Goal: a volume per atom of 21.17 Å³ (within 0.01 Å³) for CdZnS2 (P-4m2), reached by changing the strain along [110] under uniaxial stress. Calculations were done with LDA in VASP. Calculations could be set up at -1, 0, +1 and +2 % and at no other settings.

The search began at 0 %. The result was 21.21 Å³. Because stretching a crystal usually gives it more volume and the last result was too high, the next setting followed directly: −1 %. Its run gave 21.17 Å³. That result met the target of 21.17 Å³, and no further runs were made.